Screening of crystals of three elements by minimum direct gap

This section looks for a minimum direct gap of 2.506 eV, to within 0.100 eV, among 8 crystals of three elements. The minimum direct gap of each candidate is computed separately with PBEsol in VASP. The table below lists the formation energy of each candidate from earlier calculations.

```json
[
  {"candidate": "Li3ClO", "structure": "Pm-3m", "formation energy (eV/atom)": -1.874},
  {"candidate": "Li3OF", "structure": "Pm-3m", "formation energy (eV/atom)": -2.135},
  {"candidate": "LaTaO4", "structure": "P2_1", "formation energy (eV/atom)": -3.246},
  {"candidate": "GaAsS4", "structure": "I-4", "formation energy (eV/atom)": -0.261},
  {"candidate": "Hf3SnO8", "structure": "Fmm2", "formation energy (eV/atom)": -3.148},
  {"candidate": "RbIO3", "structure": "R3m", "formation energy (eV/atom)": -1.116},
  {"candidate": "MgZnTe2", "structure": "P-4m2", "formation energy (eV/atom)": -0.591},
  {"candidate": "CaLiSb", "structure": "P4/nmm", "formation energy (eV/atom)": -0.943}
]
```

Since earlier results for crystals of three elements mostly pair a higher formation energy with a smaller minimum direct gap, the candidates are chosen accordingly. The first candidate is MgZnTe2, with a minimum direct gap of 1.528 eV. The value is too low, so we turn to RbIO3, whose formation energy is lower at -1.116 eV/atom. Its result is 2.417 eV. With a result inside the tolerance, this is the crystal sought, found after two runs.